The aim is to find the strain along [001] under uniaxial stress at which FeNiPdPt (Pmmm) has a uniaxial stress of 1.860 GPa, within 0.300 GPa. Method: PBE in VASP. The search is limited to -2, -1, +1 and +2 %, as runs at other settings are not possible.

The first run, at +2 %, gives 3.291 GPa. +1 % comes next, because more stretching needs more tensile stress and the value so far is too high. It gives 1.651 GPa.

Close enough to the target. Search finished after two runs. Interpolation puts the exact value of 1.860 GPa at about +1.13 %.